**Tuning the band gap of Al2Ga2AsP3 (Fmm2) through the strain along [010] under uniaxial stress**

The question was what strain along [010] under uniaxial stress brings the band gap of Al2Ga2AsP3 (Fmm2) to 1.963 eV, give or take 0.004 eV. I searched for the answer with G0W0@PBE in VASP 6.6.1. The atomic positions and cells were taken from a prior PBE relaxation. The settings available to me are -1, 0, +1 and +2 %, and nothing in between.

Starting at 0 %, I got a value of 1.946 eV.

This was too low. To see which way the value moves, I ran +2 % as well and got 1.963 eV.

This meets the target of 1.963 eV within the tolerance, and I ended the search after two runs.